Choosing from crystals of space group P3m1 by minimum direct gap

To find which of 16 crystals of space group P3m1 comes within 0.06 eV of a minimum direct gap of 3.50 eV, I ran PBE in CP2K for one candidate at a time.

The formation energy for each candidate, from earlier calculations:

\begin{tabular}{lr}
\hline
candidate & formation energy (eV/atom) \\
\hline
La2YScO6 & -3.31 \\
SrGaGeH & -0.47 \\
ZnGeO2 & -1.02 \\
CsAu3PCl & -0.39 \\
Sc2Ga3InN6 & -0.58 \\
AlB3P2N2 & -0.48 \\
Ba2TeO & -1.80 \\
ScAlGaN3 & -1.00 \\
AlGa2P3 & -0.53 \\
AlGa4InP6 & -0.42 \\
CaZnO2 & -2.02 \\
ZnCd7Se8 & -0.66 \\
MgZnSe2 & -0.94 \\
AlIn5P6 & -0.30 \\
ZrSi7C8 & -0.18 \\
CdZnS2 & -0.74 \\
\hline
\end{tabular}

Earlier results for crystals of space group P3m1 point to a rule that holds for most of them: a higher formation energy goes with a smaller minimum direct gap. The candidates were picked on that basis.

The search begins with AlIn5P6, whose minimum direct gap is 0.68 eV. Below the target. La2YScO6 has a lower formation energy, -3.31 eV/atom, and gives 3.48 eV. This is the crystal in question. The search is finished after two runs.